In search of the right pressure: the band gap of Na3Sb (P6_3/mmc)

The aim here is to find the pressure at which Na3Sb (P6_3/mmc) attains a band gap of 1.29 eV, to within 0.03 eV. The answer comes from calculations with PBE+D3(BJ), run in SIESTA 5.4.2. Calculations are available only at the following settings: 0, 2, 4, 6 and 8 GPa.

At 0 GPa, the starting point, the calculation returns 0.61 eV. With the extreme setting of the first run giving too low a result, every remaining candidate lay on a single side of it. Of these, 4 GPa was tried next, and the calculation returned 1.01 eV. A linear estimate from the two most recent results points to roughly 6.8 GPa. The closest setting that can be used is 6 GPa, and it yields 1.16 eV. The two latest results, joined by a straight line, suggest about 7.7 GPa. At 8 GPa, the closest available value, the calculation gives 1.28 eV. This satisfies the requirement. The setting 8 GPa gives 1.28 eV, close enough to 1.29 eV, after four runs.